We look for the biaxial strain in the (001) plane that gives NaYCo4O8 (F-43m) a mean nearest-neighbour distance of 1.964 Å, to within 0.001 Å, using PET-OMat-S in UPET. The only settings we can calculate are -3, -2, -1 and 0 %.

We start at 0 % and get 1.968 Å. So far the value is too high, and stretching a crystal usually moves its atoms apart. This points to -2 % as the next setting. It gives 1.959 Å.

From the last two runs a straight line gives roughly -0.9 %. We take -1 % as the nearest setting. Result: 1.964 Å. This meets the target of 1.964 Å, so no further runs are needed.

Here are the runs from this entry, in the order they ran.

| strain (%) | mean nearest-neighbour distance (Å) |
|---|---|
| 0 | 1.968 |
| -2 | 1.959 |
| -1 | 1.964 |